### InP (zinc blende): mean nearest-neighbour distance against pressure

For InP (zinc blende), the pressure is adjusted until the calculated mean nearest-neighbour distance lies within 0.0030 Å of 2.5086 Å. All runs use Vashishta in LAMMPS. Only the settings 0, 1.5, 3 and 6 GPa can be computed.

The first run, at 0 GPa, gives 2.5411 Å.

The current result is too high, and pressure usually brings the atoms closer together. The search therefore moves to 3 GPa. Result: 2.5098 Å.

With this result the target of 2.5086 Å is reached within the tolerance, and the search stops.